Adjustment of the volume per atom of Sr2Cu3O5 (Immm) by biaxial strain in the (100) plane

The following runs, performed with PBEsol in VASP 6.6.1, seek the biaxial strain in the (100) plane that brings the volume per atom of Sr2Cu3O5 (Immm) to 12.110 Å³, with a tolerance of 0.020 Å³. Calculations are available only at the following settings: -3, -2, -1 and 0 %.

Starting at 0 %, the value obtained is 12.247 Å³. So far the result is too high. It is known that stretching a crystal usually gives it more volume. The search therefore moves to -1 %, which yields 12.117 Å³. The deviation from the target is within the tolerance, and the search stops here.